Which of these 13 crystals of space group P-3m1 has an elastic constant C11 of 224.1 GPa, to within 20.0 GPa? We find out by calculating candidates one after another with PET-OMat-S in UPET 0.3.1. We already have the volume per atom of every candidate from earlier calculations. The table sums it up.

| candidate | volume per atom (Å³) |
|---|---|
| BaCa2S3 | 26.554 |
| Sr3SeS2 | 28.988 |
| CuAgSb2 | 22.163 |
| MgNi2O3 | 9.470 |
| ZrTa5C6 | 11.486 |
| HfTa2C3 | 11.610 |
| W2MoO9 | 14.194 |
| NiAgSn2 | 20.445 |
| Ta2Nb | 18.298 |
| Hf2CrN3 | 10.620 |
| Co2NiRu3 | 12.435 |
| Al6Co2AgIr3 | 13.539 |
| Al6Cu2Ru | 16.414 |

Earlier work on crystals of space group P-3m1 gives a useful rule of thumb: larger volume per atom, mostly lower elastic constant C11. That is what steers the next pick. Starting with Co2NiRu3, we get an elastic constant C11 of 362.8 GPa. That is too high, so we move to a crystal with a larger volume per atom: Ta2Nb, at 18.298 Å³. It gives 218.1 GPa. This crystal fits the requirement, which wraps up the search after two runs.